**Which of the crystals that contain iodine has the wanted density**

I wanted one of 12 crystals that contain iodine with a density of 4.84 g/cm³, within 0.08 g/cm³. The candidates were calculated one by one with PBEsol in Quantum ESPRESSO.

Known mean atomic mass for all candidates:

```
candidate,structure,mean atomic mass (u)
MgScTe2I,I-4m2,90
RbI,CsCl type,106
K2Na2I2O,I4/mmm,56
CsPbI3,P4/mbm,144
Cs2ZnSnI6,P4/m,121
Na4ICl3,Pm-3m,41
Rb4I3Cl,Pm-3m,95
MgScS2I,I-4m2,52
LiAlPI,P6_3mc,48
Ca2Mg2As2IBr,Pmm2,61
K3LiI4,Pm-3m,79
Hf4Si4P2ICl,I4mm,88
```

Among crystals that contain iodine, the earlier data show mean atomic mass and density mostly rising together: a higher mean atomic mass usually means a higher density. The choice of candidates follows that.

The first calculation is for K3LiI4. It gives 3.34 g/cm³. Too low. Moving to a higher mean atomic mass, the next candidate is Cs2ZnSnI6 (121 u), which gives 4.94 g/cm³. The linear estimate from the last two results is a mean atomic mass of about 118 u. RbI comes closest among those left, with 106 u, and gives 4.28 g/cm³. After three runs, I have to report that the search came up empty. The results and the search rule both point to a mean atomic mass somewhere between 106 u and 121 u, and there's no untried candidate in that interval. Cs2ZnSnI6's value of 4.94 g/cm³ was the nearest we got.